We seek, among 8 crystals that contain silicon, one whose mean nearest-neighbour distance is 2.45 Å within 0.02 Å, calculating the mean nearest-neighbour distance of one candidate at a time with PET-OMat-S in UPET 0.3.1.

The table gives the known mean atomic mass of each candidate.

```
candidate           mean atomic mass (u)
ZnSiAs2 (I-42d)                     60.8
W3MoSi7Ge (Imm2)                    76.4
SiGeSn2 (P-4m2)                     84.5
ZrSi (Cmcm)                         59.7
HfFe6Si6 (P6/mmm)                   52.5
Zr2Si3Sn2C3 (R3m)                   54.0
Ga2CdSiAs4 (I-42m)                  72.5
SiO2 (P6_222)                       20.0
```

In earlier results for crystals that contain silicon, the mean nearest-neighbour distance is mostly larger where the mean atomic mass is higher. This is used to select among the candidates.

Starting with SiO2, the mean nearest-neighbour distance comes out as 1.62 Å. Since the last result is too low, the next candidate has a higher mean atomic mass: Ga2CdSiAs4, at 72.5 u, giving 2.45 Å. The target is 2.45 Å, and this crystal meets it. Total: two runs.